We want the strain along [1-100] under uniaxial stress at which Tc (hcp) has a density of 11.210 g/cm³, to within 0.008 g/cm³, and we find it with PBE calculations in SIESTA 5.4.2. Runs are possible at -1.2, 0, +1.2 and +2.4 %, and at no other settings.

The first run, at +2.4 %, gives 11.055 g/cm³. Physics gives a clear hint here, since stretching a crystal usually lowers its density. As the value so far is too low, the next step is +1.2 %, which yields 11.108 g/cm³.

On a straight line through the last two points, the target sits at about -1.1 %. The closest setting available is -1.2 %, with a result of 11.211 g/cm³. That is within the tolerance, so the search ends here after three runs.

The table below lists every run described above, in the order in which they were made.

| strain (%) | density (g/cm³) |
|---|---|
| 2.4 | 11.055 |
| 1.2 | 11.108 |
| -1.2 | 11.211 |